Finding the strain along [100] under uniaxial stress at which NaMgBO3 (C2/c) reaches a target transverse strain

For NaMgBO3 (C2/c), the aim is to find the strain along [100] under uniaxial stress at which the transverse strain comes to −0.10 %, within 0.01 %, using CHGNet 0.3.0 calculations in the chgnet package. Within this work, runs are possible at -1, -0.5, +0.5 and +1 % and at no other settings.

Starting at −1 %, the calculation gives 0.14 %. It is known that a crystal that is stretched in one direction usually shrinks across it. With the present value too high, the next run therefore uses −0.5 %, which yields 0.06 %.

A straight line through the last two runs reaches the target at about +0.50 %. The nearest available setting is +0.5 %, and it gives −0.05 %. According to a linear estimate from the last two runs, the target lies near +0.95 %. The closest available setting, +1 %, gives −0.11 %. This is within the tolerance, so the search ends here.